The question here is at which strain along [001] under uniaxial stress the volume per atom of Hf3TiNb2N6 (C2/m) comes to 10.89 Å³, to within 0.02 Å³. Calculations with r2SCAN in VASP 6.6.1 are used to find it. Keep in mind that runs are possible at -3, -1.5, 0, +1.5 and +3 % and at no other settings.

Our starting point is 0 %. There the result is 10.98 Å³. The result is too high. Physics helps with the next choice here: stretching a crystal usually gives it more volume. Following this, we move to −3 %, which gives 10.82 Å³.

Fitting a straight line to the last two points, we expect the target at roughly −1.7 %. The closest available choice, −1.5 %, yields 10.90 Å³. With this, the target of 10.89 Å³ is met within the tolerance, and we stop.